Our target is a uniaxial stress of -1.502 GPa for NbW3Se4S4 (Pm), with a tolerance of 0.300 GPa. The quantity to vary is the strain along [010] under uniaxial stress. Calculations are done with PBE+D3(BJ) in VASP 6.6.1. The calculations are limited to the settings -1.5, -0.75, +0.75 and +1.5 %.

Start with a run at -1.5 %. This gives -3.085 GPa. The value so far is too low. We know that more stretching needs more tensile stress. This tells us which side to search. The next setting is +0.75 %, and it gives 1.441 GPa. We draw a straight line through the last two results. It meets the target near -0.71 %. We run at -0.75 %, the closest setting, and get -1.502 GPa. The tolerance is met. The search took three runs.